Finding the pressure that gives ZrTaSiGe (Pmm2) the wanted lattice parameter a

So here's the problem: for ZrTaSiGe (Pmm2), what pressure gives a lattice parameter a of 3.681 Å, to within 0.007 Å? We'll work it out with MS2 calculations in VASP. The set of possible runs is limited to 0, 4, 8 and 16 GPa.

The first run, at 0 GPa, gives 3.727 Å. The current value is too high. It is known that pressure usually shortens the lattice parameters. Following that, the next setting is 8 GPa, with a result of 3.694 Å. That step went the right way, but not far enough, so we go further, to 16 GPa. It gives 3.658 Å. Here we run out of settings. The target, 3.681 Å, falls between the results for 8 GPa and 16 GPa, which sit next to each other in the list, yet both miss the tolerance. The nearest is 8 GPa with 3.694 Å, and a linear estimate between them puts the target at roughly 10.9 GPa.